# Target minimum direct gap of AlGa2N3 (Immm): scan over strain along [001] under uniaxial stress

The task was to find the strain along [001] under uniaxial stress at which the minimum direct gap of AlGa2N3 (Immm) reached 1.54 eV, within 0.02 eV. This was answered with calculations using PBEsol in Quantum ESPRESSO. The available settings were -1, -0.5, 0, +0.5 and +1 %, and no runs were made at other values.

At 0 %, the first calculation gave 1.38 eV. The value was below the target. Since a single run gave no direction, we tried -0.5 % next, which gave 1.46 eV. A straight line through the last two runs reached the target at about -1.00 %. The nearest available setting was -1 %, which gave 1.53 eV. This was within the tolerance, and the search ended there.